Candidates from 10 crystals of 5 elements are calculated one by one with LDA in the unnamed code until one has an effective hole mass of 3.1 mₑ within 0.1 mₑ. Previously calculated minimum direct gaps of the candidates are given in the table below.

| candidate | minimum direct gap (eV) |
|---|---|
| LaZrAlPbO6 (F-43m) | 3.14 |
| CsLiTaNbO6 (R3m) | 2.52 |
| LaAlSnPbO6 (F-43m) | 3.40 |
| Cs2TiIBrCl4 (I4mm) | 1.15 |
| LaHfAlPbO6 (F-43m) | 3.20 |
| YNbSiGeS8 (I-4m2) | 0.76 |
| SrCaHf4Sn2O12 (I4/mmm) | 3.18 |
| Mg2CdHg2Te3S2 (Cm) | 0.35 |
| SrCaZrTiO6 (P-42c) | 2.84 |
| ScNbSiGeO8 (I-4m2) | 3.52 |

Earlier results for crystals of 5 elements show that those with a larger minimum direct gap mostly have a larger effective hole mass, which guides the choice.

We start with LaZrAlPbO6, whose effective hole mass comes out as 0.8 mₑ.

Too low. The next candidate has a larger minimum direct gap: ScNbSiGeO8, at 3.52 eV, gives 3.1 mₑ.

It is thus the crystal sought, identified after two runs.